I looked for the biaxial strain in the (001) plane that brings the density of La4Ni3O10 (I4/mmm) to 7.61 g/cm³, within 0.01 g/cm³, using PBEsol in VASP 6.6.1. Keep in mind that runs are only possible at -1.6, -0.8, 0, +0.8 and +1.6 %, so the answer has to be one of those settings.

At 0 %, the first calculation comes out at 7.48 g/cm³. The current value is too low, and stretching a crystal usually lowers its density. That makes -0.8 % the sensible next step. It gave 7.54 g/cm³. Drawing a straight line through the last two results puts the target at roughly -1.73 %. The closest available setting, -1.6 %, gives 7.61 g/cm³. This one is inside the tolerance, which ends the search.